Which of 13 crystals that contain aluminium has a maximum atomic spin moment of 7.16 μB, within 0.20 μB? The maximum atomic spin moment is calculated for one candidate at a time, with PBE+U in VASP. Below is the volume per atom of each candidate, taken from earlier calculations.

| candidate | structure | volume per atom (Å³) |
|---|---|---|
| Gd2MgAl3 | P6_3/mmc | 22.0 |
| K2AlCoF7 | Imma | 14.2 |
| Gd2Al9Ir3 | Cmcm | 17.0 |
| MnAlHg2O5 | Ima2 | 12.7 |
| EuAl2Ge2O8 | P-3 | 15.1 |
| Sr2CrAlO5 | Ima2 | 13.3 |
| GdAl8Tc4 | I4/mmm | 16.4 |
| Eu2Al6AgSi4 | R-3m | 21.4 |
| MnAlNiO4 | Imma | 10.4 |
| GdAlGa2 | R-3m | 19.9 |
| V4AlInO8 | C2/m | 11.4 |
| Al2GaCoO6 | R3 | 9.1 |
| Gd2AlAu7P3 | I-4m2 | 19.5 |

We can use a trend here. Earlier results for crystals that contain aluminium show that the maximum atomic spin moment is mostly larger where the volume per atom is larger. This points to the next candidate. The search begins with GdAl8Tc4. It gives 6.92 μB. Too low. We move to a larger volume per atom and pick Gd2Al9Ir3 (17.0 Å³). The result is 6.93 μB. Below target, so the search turns to a larger volume per atom. Gd2AlAu7P3 has 19.5 Å³ and gives 6.92 μB. Gd2AlAu7P3 did not follow the trend. Its result lies further from the target. Clearly volume per atom is only part of the picture. The search goes on. With the value too low, Eu2Al6AgSi4 is chosen next for its larger volume per atom of 21.4 Å³. Its result is 6.72 μB. The result for Eu2Al6AgSi4 moved away from the target. The rule of thumb failed here. Volume per atom is not all that counts. The search goes on. To bring the value up, a candidate with a larger volume per atom was needed. The choice was Gd2MgAl3, at 22.0 Å³, and its result was 7.07 μB. This is within the tolerance. It is the crystal we were looking for.